One at a time, 14 crystals of space group P3m1 are calculated with GFN1-xTB in tblite until one has an elastic constant C11 of 106.3 GPa, within 9.0 GPa. The table lists the mean nearest-neighbour distance of each candidate from earlier calculations.

```
candidate   mean nearest-neighbour distance (Å)
SiGe4Sn                                  2.4886
Si4Ge3Sn5                                2.5247
Al6AsP5                                  2.3970
GaAlP2                                   2.4109
Ge4SnC3                                  1.9797
AlGa2In3P6                               2.4780
NbSi5C6                                  1.9381
Al4GaInP6                                2.4135
W2Mo2SeS7                                2.4417
GeSn                                     2.5771
AlGaInAs3                                2.4755
TiGe3C4                                  1.9672
Ga3InP4                                  2.4454
In3TlAs4                                 2.6385
```

Earlier results for crystals of space group P3m1 show that those with a larger mean nearest-neighbour distance mostly have lower values of elastic constant C11. This guides the choice. For Ge4SnC3, the first candidate, the elastic constant C11 is 161.7 GPa. This is more than the target, which points toward a larger mean nearest-neighbour distance. Al6AsP5, with 2.3970 Å, gives 123.5 GPa. A linear estimate from the last two results points to a mean nearest-neighbour distance of about 2.5849 Å. The nearest remaining candidate is GeSn, at 2.5771 Å, which gives 69.2 GPa. A straight line through the last two results puts the target at a mean nearest-neighbour distance of about 2.4540 Å. Of the crystals left, Ga3InP4 comes nearest (2.4454 Å), and it gives 120.2 GPa. By a straight line through the last two points, the target lies at a mean nearest-neighbour distance near 2.4813 Å. The closest candidate left, AlGa2In3P6 at 2.4780 Å, yields 110.1 GPa. Being close enough to 106.3 GPa, this crystal ends the search.